Tuning the film height of GeSn2Se4S2 (sheet): a search over share of Se replaced by As

The film height of GeSn2Se4S2 (sheet) is calculated at several values of share of Se replaced by As with PBEsol in GPAW, until it reaches 4.1 Å to within 0.1 Å. The settings open to calculation are limited to 0, 8.33, 12.5 and 25 %.

The initial calculation, at 12.5 %, returns 3.5 Å. Too low, but with only one point the direction is unclear. A second run at 0 % gives 3.2 Å.

That step took the value further from the target. Trying the other side, at 25 %, gives 4.1 Å. That is close enough to the target of 4.1 Å, and the search stops after three runs.